Search over biaxial strain in the (001) plane for a chosen volume per atom in RbHgF3 (cubic perovskite)

Runs with CHGNet 0.3.0 in the chgnet package are used to find the biaxial strain in the (001) plane at which RbHgF3 (cubic perovskite) has a volume per atom of 20.46 Å³, to within 0.04 Å³. Calculations are available only at the following settings: 0, +1, +2 and +3 %.

The first setting tried is 0 %, and the value there is 19.71 Å³. The next run uses +1 % and gives 19.92 Å³. This choice follows from the value so far being too low, since stretching a crystal usually gives it more volume. A linear estimate from the last two runs puts the target at about +3.6 %. The closest setting available is +3 %, and it gives 20.48 Å³. The result agrees with the target of 20.46 Å³ within the tolerance, so the search stops here.